## Target energy above the bulk for PtAsBr (P3m1): scan of number of layers

The energy above the bulk of PtAsBr (P3m1) is to reach 0.42 J/m² within 0.01 J/m². The number of layers needed is found by calculations with PBE+D3(BJ) in GPAW 26.7.0. The available settings are limited to 1, 2, 3 and 4 layers.

The first run, at 4 layers, gives 0.52 J/m². 3 layers is tried next, as the first run, made at the outermost setting, came out too high and left settings on one side only. Result: 0.51 J/m². Right direction, not far enough. Next 2 layers: 0.47 J/m². The step helped but not enough. Continuing to 1 layer gives 0.42 J/m². That matches 0.42 J/m² within tolerance, and the search stops here, after four runs.